The task is to find which of 12 crystals of four elements has an effective hole mass of 2.003 mₑ, within 0.070 mₑ. We calculate the effective hole mass one candidate at a time with PBEsol in VASP 6.6.1.

The following table gives the minimum direct gap of the candidates, taken from earlier calculations.

| candidate | structure | minimum direct gap (eV) |
|---|---|---|
| ScGaSi2O7 | C2 | 4.15 |
| BaTi2SnO7 | Imma | 1.12 |
| HfZn4SnO8 | P2/m | 1.65 |
| SrAgSF | P4/nmm | 1.22 |
| Mg2Zn3Se2S3 | R3m | 1.83 |
| GaAsP2Se6 | P2_1 | 0.44 |
| Y2Al2GaN5 | R3m | 2.07 |
| Zn4PbTe4Se | R3m | 0.62 |
| AlAgW2O8 | C2/c | 1.88 |
| SrSc2ZrO6 | P2_1/c | 3.03 |
| AuSbTe2O8 | P2 | 0.74 |
| MgZn2Se2S | Cmc2_1 | 1.96 |

Earlier results for crystals of four elements show that a larger minimum direct gap mostly goes with a larger effective hole mass. This guides the choice of the next candidate.

1. Starting with GaAsP2Se6, we obtain 0.660 mₑ.
2. To raise the value, we pick a crystal with a larger minimum direct gap, MgZn2Se2S at 1.96 eV. It gives 0.394 mₑ.
3. Contrary to the guiding rule, MgZn2Se2S lands further from the target. The minimum direct gap does not decide the outcome alone, and we go on. To raise the value, we pick a crystal with a larger minimum direct gap, SrSc2ZrO6 at 3.03 eV. It gives 2.445 mₑ.
4. Above target. Next comes Y2Al2GaN5, with a smaller minimum direct gap (2.07 eV), and the result is 1.977 mₑ.

This crystal meets the target of 2.003 mₑ, so the search ends after four runs.